This search looked for the pressure at which ScNbO4 (P-4m2) had a minimum direct gap of 4.41 eV, within 0.01 eV. All runs used GLLB-SC in GPAW. The geometries came from an earlier relaxation with PBEsol. Only the settings 0, 3, 6 and 12 GPa were accessible to the calculations.

We started at 0 GPa, which gave 4.29 eV. The opening run sat at one end of the range of settings, and its result was too low. That left settings on one side only, and the run at 6 GPa that followed gave 4.35 eV. A linear estimate from the last two runs put the target at about 12.0 GPa, so we ran at 12 GPa, the closest setting available. It gave 4.41 eV. This was within the tolerance, and the search ended there.